To find a crystal among 9 crystals of space group P4mm with a Fermi velocity of 2.39 ×10⁵ m/s to within 0.04 ×10⁵ m/s, sequential LDA calculations were carried out in SIESTA. The crystal structures had been relaxed with rev-vdW-DF2 before these calculations. The mean atomic mass, already known for every candidate, is listed in the following table.

```
candidate	mean atomic mass (u)
GaInO2	54
InFePBr	70
Fe2TeSe	80
MnGeO2	40
Fe2SeS	56
CuSnO2	54
Mn2TeSe	79
AlInPBr	63
Fe2PBr	56
```

For crystals of space group P4mm, earlier results indicated that the Fermi velocity was mostly lower when the mean atomic mass was higher. The choice of candidates followed this trend.

First, 2.65 ×10⁵ m/s was obtained for Mn2TeSe. To lower the result, we selected Fe2TeSe, whose mean atomic mass of 80 u was higher, and obtained 2.36 ×10⁵ m/s. With 2.36 ×10⁵ m/s, Fe2TeSe satisfied the target, and the search ended after two runs.